## Locating a crystal with a chosen minimum direct gap among crystals that contain zinc

Using LDA in GPAW, we went through 14 crystals that contain zinc one candidate at a time, looking for one with a minimum direct gap of 0.543 eV, within 0.100 eV. The following table collects the formation energy for each candidate, as obtained in earlier calculations.

```
candidate      structure  formation energy (eV/atom)
MgZnO2              R-3m                       -2.33
Mg3Zn2Cd3S8           Pm                       -1.04
CaZnO2             P-4m2                       -2.35
ZnAl2Te4             I-4                       -0.42
MgZnO2            P4/mmm                       -2.33
MgZnS2               R3m                       -1.19
ZnSe         zinc blende                       -0.67
Mg4ZnHgO6          P-3m1                       -2.33
Zn6Te3SeS2            Cm                       -0.57
ZnSe2               Pa-3                       -0.34
ZnBeTeSe             R3m                       -0.54
Zn3CdSe4              Cm                       -0.62
Cs2Zn3SN2         P6/mmm                       -0.26
MgZnCd2S4           P3m1                       -0.93
```

For crystals that contain zinc, earlier results indicate that the minimum direct gap is mostly smaller where the formation energy is higher. We rely on this when choosing candidates.

Calculating MgZnO2 (R-3m) first, we find a minimum direct gap of 3.237 eV.

The result exceeds the target, which points to a higher formation energy. We therefore take Cs2Zn3SN2 (-0.26 eV/atom) and obtain 0.572 eV.

The result falls within the tolerance, so this is the crystal the search was after.